### The effective hole mass of crystals of space group P-3m1 and the search for a target value

The question is which of 15 crystals of space group P-3m1 reaches an effective hole mass of 0.323 mₑ, with a tolerance of 0.070 mₑ. r2SCAN calculations in the unnamed code test one candidate at a time. Earlier calculations supply the band gap for all candidates, which are listed here.

| candidate | band gap (eV) |
|---|---|
| Ag3IBr2 | 1.222 |
| Mg2PbSe2S | 1.390 |
| MgZn2P2 | 0.931 |
| LaAl2BiO6 | 2.626 |
| Ti3SnPb2O9 | 1.616 |
| MgNb2Pb3O9 | 3.109 |
| YGa2InO6 | 2.561 |
| Cs3Sn2PbBr9 | 1.060 |
| SrPbO2 | 1.226 |
| Hf2GeO6 | 2.784 |
| SrCaO2 | 3.567 |
| Ca2MgO3 | 4.596 |
| LaYAl2O6 | 4.155 |
| La2LuAl3O9 | 3.872 |
| Ca2ZnO3 | 3.757 |

Within crystals of space group P-3m1, band gap and effective hole mass mostly rise together in earlier results, with a larger band gap giving a larger effective hole mass. This guides which candidate comes next. Calculated first, Hf2GeO6 gives an effective hole mass of 1.027 mₑ. That is too high, so a crystal with a smaller band gap comes next: SrPbO2, with 1.226 eV. It gives 0.849 mₑ. The result is too high. Next is MgZn2P2, whose band gap is smaller at 0.931 eV, and it gives 0.316 mₑ. It is therefore the crystal that was sought, and no further candidates need checking.